**Selection of a crystal from films with (010) faces by its electron affinity**

Which of 10 films with (010) faces reaches an electron affinity of 4.6 eV? A deviation of up to 0.1 eV is accepted. The candidates are calculated one after the other, using PBE in Quantum ESPRESSO.

Known values of the band gap from earlier calculations are listed for all candidates.

```
candidate        crystal structure                    film  band gap (eV)
Sc4AlInN6(010)                Cmmm                   6.7 Å          0.999
LiBC5(010)                    Amm2                   7.6 Å          0.633
Al2InP2N(010)                    –  12 Å, N at the surface          0.527
Si2SeC2O7(010)                   –  8 Å, Se at the surface          2.316
Al4GaAsP4(010)                  Cm                   5.9 Å          0.430
Hg3TeSe2(010)                 Imm2                  13.6 Å          0.186
Pb3TeSe2(010)                 C2/m                  13.4 Å          0.729
SnS(010)                      Pnma                   8.1 Å          1.075
CuAgS(010)                    Cmcm                  13.7 Å          0.456
BiSb3Te4S2(010)                 Cm                   6.3 Å          0.212
```

Among films with (010) faces, a larger band gap mostly goes with a smaller electron affinity. Earlier results show this. The search uses it as a guide.

Run 1: Si2SeC2O7(010). Result: 3.7 eV.

The result falls short. The search moves to a smaller band gap. The candidate is SnS(010), at 1.075 eV. The result is 4.0 eV.

Too low. The next pick is Al2InP2N(010), whose band gap is smaller, at 0.527 eV. It gives 4.3 eV.

The last result is too low. A crystal with a smaller band gap is next. This is BiSb3Te4S2(010), with a band gap of 0.212 eV. It gives 4.5 eV.

This is the crystal looked for. The search concludes.